Selecting one of the crystals of space group Cm that contain oxygen by its band gap

Calculations with HSE06@PBE in GPAW 26.7.0 search 8 crystals of space group Cm that contain oxygen for a band gap of 2.01 eV, within 0.02 eV. One candidate is calculated at a time. The calculations used structures relaxed beforehand with rev-vdW-DF2. The mean atomic mass of each candidate is already known. It is listed below.

| candidate | mean atomic mass (u) |
|---|---|
| BaSn3O4 | 69.7 |
| CaSn3O4 | 57.5 |
| MgZn2SnO4 | 42.2 |
| SrSn3O4 | 63.5 |
| ZnPb3O4 | 93.9 |
| MgSn3O4 | 55.6 |
| Mg2GeSnO4 | 38.0 |
| WMo3O12 | 41.5 |

In crystals of space group Cm that contain oxygen, the mean atomic mass and the band gap mostly move in opposite directions, as earlier results show. Those with a higher mean atomic mass thus tend to have a smaller band gap. This guided the search. The search starts with CaSn3O4. The result is 1.64 eV. The value is too low. The search moves to a lower mean atomic mass. MgZn2SnO4, with 42.2 u, gives 2.01 eV. The crystal meets the condition. The search took two runs.